## Adjusting the strain along [110] under uniaxial stress to set the density of Al7NiPt2Ru4 (P4mm)

For Al7NiPt2Ru4 (P4mm), we searched for the strain along [110] under uniaxial stress yielding a density of 9.324 g/cm³ within 0.005 g/cm³, with each run calculated at the PBEsol level in VASP. Runs can be carried out only at -2.4, -1.6, -0.8 and 0 %, with no intermediate settings.

At -1.6 %, the initial run returns 9.394 g/cm³. It is known that stretching a crystal usually lowers its density. As the value reached so far is too high, the search moves to the side this points to, where 0 % gives 9.323 g/cm³. The value is within the tolerance, which ends the search.